Target: a Fermi velocity of 10.45 ×10⁵ m/s for Cu (hcp), with a tolerance of 0.01 ×10⁵ m/s. We vary the pressure and calculate each case with r2SCAN in Quantum ESPRESSO. The crystal structures were relaxed beforehand with PBEsol, a different method from the one used here. Any run has to use one of 0, 3, 6 and 9 GPa. Settings in between are not available.

The first run, at 3 GPa, gives 10.41 ×10⁵ m/s. That is too low. One run does not tell us which way to go, so we try 9 GPa next and get 10.48 ×10⁵ m/s. The linear estimate from the last two runs is about 6.4 GPa. The nearest setting we can use is 6 GPa: 10.45 ×10⁵ m/s. This is close enough to 10.45 ×10⁵ m/s, within the tolerance. The search ends after three runs.